# Exercise: screening crystals that contain gallium for a target minimum direct gap

The task is to find, among 12 crystals that contain gallium, a crystal with a minimum direct gap of 1.4 eV, within 0.1 eV. The minimum direct gap is computed for one candidate after another, using LDA in GPAW. The crystal structures were relaxed beforehand with r2SCAN+D3(BJ). The mean atomic mass of each candidate is already known. It is listed below.

```
candidate,structure,mean atomic mass (u)
Ga6Te2Se3S,Cm,78.5
GaInO3,Cmc2_1,46.5
Ga5In3Se6S2,P3m1,76.9
Ga4In4Se7S,P3m1,82.7
Ga8Te2Se3S3,Cm,71.6
Ga3In3Se4S2,Cm,77.8
Ga4TeSeS2,Cm,68.7
GaTlS2,P3m1,84.6
GaInSeS2,Cmc2_1,65.5
Ga3InSe3S,P3m1,74.1
GaIn3Se4,Pm,91.3
GaIn5Se6,Cm,93.1
```

For crystals that contain gallium, earlier results link the mean atomic mass to the minimum direct gap. A higher mean atomic mass mostly comes with a smaller minimum direct gap. The search follows this trend.

The search begins with GaIn3Se4, which gives 0.2 eV. The last result lies below the target. We pick Ga4TeSeS2, since its mean atomic mass of 68.7 u is lower. Its result is 0.9 eV. This is too low. So we choose a crystal with a lower mean atomic mass: GaInO3, with 46.5 u. It gives 1.6 eV. The last result lies above the target. We pick GaInSeS2, since its mean atomic mass of 65.5 u is higher. Its result is 1.4 eV. This lies within the tolerance. The search therefore stops at this crystal.